For ScN (rock salt), the strain along [001] under uniaxial stress is sought at which the volume per atom equals 11.418 Å³ within a tolerance of 0.010 Å³. The calculations are done with r2SCAN in the unnamed plane-wave code. A run may be performed at each of the settings 0, +1, +2 and +3 %, but at no other setting.

The first run, at 0 %, gives 11.376 Å³. With the value too low, the choice of the next setting follows from physics: stretching a crystal usually gives it more volume. The run at +1 % gives 11.442 Å³. The search ends without a setting that reaches 11.418 Å³ within the tolerance. Between the neighbouring settings 0 % and +1 % the target is crossed, but neither result is close enough. Of the two, +1 % comes closest with 11.442 Å³. Interpolating linearly gives about +0.6 %.